Finding the right biaxial strain in the (0001) plane for a chosen band gap in ZnSiN2 (R3m)

The goal is a band gap of 2.25 eV for ZnSiN2 (R3m), give or take 0.01 eV. The question is what biaxial strain in the (0001) plane gets there. We use HSE06@PBE calculations in GPAW to find out. The crystal structures were relaxed beforehand with a different method, PBE+D3(BJ). Runs were possible at a fixed set of settings only. These were -0.8, 0, +0.8 and +1.6 %.

The first run is at +0.8 %. It gives 2.11 eV. The result is below the target. We need a second point to learn the direction. At +1.6 %, we get 2.03 eV. A linear estimate puts the target at roughly −0.60 %. We try −0.8 %, the nearest setting, and get 2.25 eV. The value is within the tolerance. No further runs are needed.